**A crystal with the wanted effective electron mass among crystals of space group I4/mmm that contain nitrogen**

This entry follows a search through 8 crystals of space group I4/mmm that contain nitrogen for an effective electron mass of 0.726 mₑ, within 0.010 mₑ. Each candidate is calculated in turn with r2SCAN, using VASP.

Here is the band gap for each candidate, taken from earlier calculations.

| candidate | band gap (eV) |
|---|---|
| Sc3Al2N5 | 0.70 |
| Sr2ZnN2 | 1.10 |
| Sc3Ga2N5 | 0.84 |
| Y7ScIn4N12 | 0.54 |
| Li2CN2 | 4.07 |
| Li2SiN2 | 1.16 |
| Li2GeN2 | 1.53 |
| GaIn2N3 | 0.59 |

Among crystals of space group I4/mmm that contain nitrogen, a larger band gap has mostly gone with a larger effective electron mass in earlier results, and the search uses that as a guide.

We start with Sr2ZnN2, which gives 0.358 mₑ.

Too low. We move to a larger band gap and try Li2CN2 (4.07 eV), which gives 0.725 mₑ.

This is the crystal the search was after, found after two runs.